The aim is to find the biaxial strain in the (11-20) plane at which Mg3Sb2 (P-3m1) attains a mean nearest-neighbour distance of 2.869 Å (tolerance 0.001 Å). Calculations with MS2 in VASP are used to answer this. Only the settings -1, -0.5, 0, +0.5 and +1 % are accessible to the calculations.

A first calculation is made at 0 %, with the result 2.876 Å. At this stage the result is too high. It is known that stretching a crystal usually moves its atoms apart. The search therefore moves to −1 %, where the value is 2.862 Å. From the last two runs, a linear estimate puts the target at approximately −0.50 %. The nearest setting that can be used is −0.5 %, which gives 2.869 Å. With this result inside the tolerance, the search stops.